The question was at which share of Te replaced by Se the maximum zone-centre vibration frequency of InBi2SbTe6 (Cm) would reach 173 cm⁻¹, within 1 cm⁻¹, and we answered it with PET-OMat-S+D3(BJ) calculations in UPET. Only the settings 33.3, 50, 83.3 and 100 % are admissible for the calculations.

Our first try was at 83.3 %, which came out at 186 cm⁻¹. The value was above the target, but a single point did not show the direction, so we tried 33.3 % next and got 169 cm⁻¹.

Going by a straight line through the two latest results, the target sat at roughly 45 %. The closest setting on offer was 50 %, which came out at 172 cm⁻¹. So we had hit the target within the tolerance and stopped.